The aim was a mean nearest-neighbour distance of 2.5596 Å for GaCu6Pb (Pmm2), with a tolerance of 0.0008 Å, reached by varying the strain along [100] under uniaxial stress. All runs were done in UPET 0.3.1 at the PET-OMat-S level. Runs were available for -3, -2, -1 and 0 %, and only for these.

The first run, at 0 %, gave 2.5754 Å. The value so far was too high. Because stretching a crystal usually moves its atoms apart, the next run used −1 %, which gave 2.5729 Å. The direction was right but the target was not yet reached, so a run at −2 % followed, giving 2.5666 Å. The straight line through the last two points crossed the target at about −3.1 %. At −3 %, the nearest setting, the result was 2.5596 Å. This lay close enough to 2.5596 Å, and the search was ended after four runs.

The following table records every run in the order it was made.

\begin{tabular}{lr}
\hline
strain (\%) & mean nearest-neighbour distance (Å) \\
\hline
0 & 2.5754 \\
-1 & 2.5729 \\
-2 & 2.5666 \\
-3 & 2.5596 \\
\hline
\end{tabular}